The aim was to find the share of Si replaced by Ge that brings the mean nearest-neighbour distance of Si (diamond) to 2.465 Å, within 0.007 Å. The calculations used PET-OMat-S in UPET. No setting other than 0, 12.5, 62.5, 87.5 and 100 % is accessible to the calculations.

A first calculation at 62.5 % yielded 2.436 Å. The value was too low, but one run cannot show the direction. We therefore ran a second calculation at 87.5 % and obtained 2.462 Å. This lies within the tolerance of the target value. No further runs are needed.